### Searching crystals with the Heusler structure for a given mean nearest-neighbour distance

Question: which of 8 crystals with the Heusler structure has a mean nearest-neighbour distance of 2.804 Å, within 0.030 Å? The mean nearest-neighbour distance is calculated with PBEsol in VASP, one candidate at a time. The mean atomic mass of each candidate is already known:

```
candidate	mean atomic mass (u)
LuTlCu2	127
Cs2HgTe	149
ScNi2Sb	71
CsNa2As	63
CuRh2Sn	97
CsNa2Sb	75
CsNa2Bi	97
TiZn2Ni	59
```

Among crystals with the Heusler structure, earlier results link the two properties. When the mean atomic mass is higher, the mean nearest-neighbour distance is mostly larger. The choice follows this.

Start with CuRh2Sn. Result: 2.654 Å.

The result is below the target. So the next pick is LuTlCu2, with a higher mean atomic mass of 127 u. It gives 2.810 Å.

The tolerance is met, so this is the crystal we wanted.